**Finding the pressure that gives SiGe (zinc blende) a target change in volume per atom**

At which pressure does the change in volume per atom of SiGe (zinc blende) come to -3.487 %, within 0.200 %? To answer this, PBEsol calculations are run in Quantum ESPRESSO 7.5 at several settings. Calculations are possible at 1.5, 3, 4.5 and 6 GPa. Settings in between these values are not covered.

The search starts at 1.5 GPa, where the result is -1.751 %.

Because the first run was made at an extreme setting and came out too high, every remaining choice lies on one side of it. The workflow therefore moves to 3 GPa, and this run returns -3.359 %. That is close enough to the target of -3.487 %, and the search stops after two runs.